### Reaching a target mean nearest-neighbour distance in AlInSbAs (Pmm2) by varying the biaxial strain in the (001) plane

Goal: a mean nearest-neighbour distance of 2.618 Å for AlInSbAs (Pmm2), within 0.001 Å, by choosing the biaxial strain in the (001) plane. Method: PBE, run in GPAW. Runs are available only at -1, -0.5, 0, +0.5 and +1 %.

At 0 %, the first run yields 2.613 Å.

At this point the value is too low. A known fact helps here: stretching a crystal usually moves its atoms apart. It points the search toward +0.5 %. The value for +0.5 % is 2.618 Å. That result is close enough to the target of 2.618 Å. The search stops here.